The search covers 10 films with (11-20) faces that contain phosphorus, with the goal of an ionisation energy of 4.414 eV within 0.100 eV. One candidate at a time is calculated with PBEsol, run in GPAW 26.7.0.

The band gap of each candidate is already known from earlier calculations and is listed in the table below.

```
candidate,crystal structure,film,band gap (eV)
In2AsP(11-20),P3m1,8.4 Å,1.29
AlBP2(11-20),R3m,3.5 Å,1.54
Mg3P2(11-20),P-3m1,8.3 Å,0.91
CdSiP2(11-20),R3m,3.9 Å,1.34
Al2AsP(11-20),R3m,9.9 Å,0.78
InBP2(11-20),P3m1,7.2 Å,0.53
K4ZnAsP(11-20),R3m,14.1 Å,0.48
B2PN(11-20),P3m1,10.1 Å,0.38
Al2PN(11-20),P3m1,6.9 Å,1.48
K4HgP2(11-20),R-3m,14.0 Å,0.57
```

Earlier results for films with (11-20) faces that contain phosphorus show that those with a larger band gap mostly have a higher ionisation energy. This trend guides the choice of the next candidate.

1. We begin with K4HgP2(11-20), for which the calculation gives 2.805 eV.
2. To raise the value toward the target, we move to a larger band gap with In2AsP(11-20), whose band gap is 1.29 eV. Its result is 5.256 eV.
3. Joining the last two results with a straight line points to a band gap of about 1.04 eV. Among those still untried, Mg3P2(11-20) (0.91 eV) is nearest, and its result is 4.373 eV.

This is the crystal the search was looking for, so no further candidates need to be checked.